**Worked example: the thickness of a film with (11-20) faces at which Zn2SeS (P3m1) reaches a given electron affinity**

For Zn2SeS (P3m1) we seek the thickness of a film with (11-20) faces that brings its electron affinity to 3.75 eV, allowing a tolerance of 0.03 eV. The calculations are run with PBE in VASP 6.6.1. We are restricted to the settings 3.9, 5.9, 7.9 and 9.9 Å, since runs are possible at these and at no others.

A first calculation at 7.9 Å yields 3.68 eV.

The value is below the target. One run alone does not show the direction to move in, so we try 3.9 Å next and obtain 3.25 eV.

The direction was wrong, so 9.9 Å, on the opposite side, comes next, giving 3.75 eV.

This meets the target of 3.75 eV within the tolerance, and the search ends after three runs.